This section seeks, among 10 films that contain iron, one whose surface energy is 2.89 J/m² within 0.09 J/m². Each candidate is calculated in turn with PET-OMat-S in UPET.

Values of the mean nearest-neighbour distance, known from earlier calculations, are collected below for all candidates.

| candidate | crystal structure | film | mean nearest-neighbour distance (Å) |
|---|---|---|---|
| FeNiAs4(11-20) | R-3m | 4.1 Å | 2.3976 |
| FeSe2(001) | Pa-3 | 8.6 Å | 2.3293 |
| AlFe3(110) | Fm-3m | 6.1 Å | 2.4519 |
| Fe2PdPt(110) | Pmmm | 4.3 Å | 2.5996 |
| FePd3(111) | Cu3Au type | 9.0 Å | 2.6467 |
| Fe2CoNi(100) | Imm2 | 4.9 Å | 2.3998 |
| CaFe2As2(101) | I4/mmm | 7.4 Å | 2.4543 |
| Be2Fe(10-10) | P6_3/mmc | 10.8 Å | 2.1601 |
| FeCoB2(100) | Pmn2_1 | 4.5 Å | 1.9397 |
| FeNiSi2(001) | P2_1 | 13.4 Å | 2.2918 |

Earlier results for films that contain iron show that those with a larger mean nearest-neighbour distance mostly have a lower surface energy. This guides the choice among the candidates.

For Fe2CoNi(100), the first candidate, the surface energy comes out as 2.31 J/m². The result is too low, so the next candidate should have a smaller mean nearest-neighbour distance: FeNiSi2(001), at 2.2918 Å, which gives 2.42 J/m². With the value too low, Be2Fe(10-10) follows, having a smaller mean nearest-neighbour distance of 2.1601 Å. It gives 2.93 J/m². Since the result is close enough to the target of 2.89 J/m², this is the crystal sought, found after three runs.